The task is to find the pressure for which the density of ScAlGa2N4 (Pm) equals 4.80 g/cm³, allowing 0.01 g/cm³. Runs are done with PBEsol in VASP 6.6.1. We are restricted to 0, 2, 4 and 6 GPa. Any other setting cannot be run.

Run 1, at 0 GPa, gives 4.69 g/cm³. As the value is too low and pressure raises the density, the search moves to 2 GPa. This gives 4.75 g/cm³.

The last two runs, joined by a straight line, meet the target at roughly 3.7 GPa. Using 4 GPa, the nearest available, gives 4.80 g/cm³. Inside the tolerance, so search finished. Total: three runs.